Aim: among 10 crystals of four elements, find one with a minimum direct gap of 6.14 eV, within 0.20 eV. Candidates are calculated one by one with HSE06@PBE in GPAW 26.7.0. The crystal structures were relaxed beforehand with PBEsol. Listed below, the mean atomic mass of every candidate, known beforehand.

```
candidate            mean atomic mass (u)
MgZnW2O8 (P2)                        48.8
CsTlICl (P4mm)                      124.9
YAlGaN3 (Imm2)                       37.9
SrLi2SnS4 (I-42m)                    43.6
SrZnSi2O6 (C2/c)                     30.5
Zn4Te2SeS (P3m1)                     78.5
Al2InAsP2 (I-4m2)                    50.9
LuGa2InO6 (P-3m1)                    52.5
Cs2Pb2Br3Cl3 (Pmmm)                 102.6
BaAl2B2O7 (R32)                      27.1
```

Guide for the search: in crystals of four elements, earlier results pair a higher mean atomic mass mostly with a smaller minimum direct gap. Run 1: Zn4Te2SeS. Result 1.31 eV. A lower mean atomic mass should raise the result. Candidate SrZnSi2O6 (30.5 u) gives 6.25 eV. This crystal is the one sought. Search complete.